The aim is the pressure at which CoCuAu (P3m1) has a density of 13.623 g/cm³, within 0.030 g/cm³. Runs with PBEsol in VASP 6.6.1 are used to find it. The available settings are limited to 0, 2.5, 5, 7.5 and 10 GPa.

The search starts at 0 GPa, which gives 13.276 g/cm³. It is known that pressure raises the density. The value so far being too low, 2.5 GPa was chosen next and gave 13.456 g/cm³.

A linear estimate from the last two results puts the target near 4.8 GPa. The closest setting is 5 GPa, which gives 13.627 g/cm³. This meets the target of 13.623 g/cm³ within the tolerance, and the search stops after three runs.

The complete sequence of runs is given in the following table.

```
pressure (GPa)  density (g/cm³)
0                        13.276
2.5                      13.456
5                        13.627
```